# Finding the biaxial strain in the (111) plane that gives CsHgF3 (cubic perovskite) a chosen density

At which biaxial strain in the (111) plane does CsHgF3 (cubic perovskite) have a density of 6.48 g/cm³, within 0.01 g/cm³? Calculations with PET-OMat-S in UPET provide the answer. We cannot choose the setting freely, because runs are possible only at -3.6, -2.4, -1.2 and 0 %.

At -1.2 %, the starting point, the result is 6.42 g/cm³. As stretching a crystal usually lowers its density, and the present value is too low, the search moves towards -3.6 %. With this setting we obtain 6.54 g/cm³. A straight line through the last two runs reaches the target at about -2.4 %. The nearest setting available is -2.4 %, which gives 6.48 g/cm³. Since this lies within the tolerance, no further runs are needed. In total the search took three runs.